In this example we want to find the biaxial strain in the (10-10) plane at which the mean nearest-neighbour distance of Mg6ZnO7 (R-3m) comes to 2.079 Å, within 0.002 Å. We answer this with calculations using PBEsol in VASP. Only -2.25, -1.5, -0.75 and 0 % are available as settings for the runs, and any answer must be chosen from among them.

To get started, we calculate at 0 % and obtain 2.105 Å. Since the result so far is too high and since stretching a crystal usually moves its atoms apart, the sensible next step is -0.75 %. Running it gives 2.093 Å. A linear estimate from the last two runs points to roughly -1.62 %. The nearest setting we can use is -1.5 %, which gives 2.080 Å. This is close enough to 2.079 Å to count as a match, so no further runs are needed. In total we made three runs.

All the runs from this walk-through are gathered in the next table, listed from first to last.

```
strain (%)  mean nearest-neighbour distance (Å)
0                                         2.105
-0.75                                     2.093
-1.5                                      2.080
```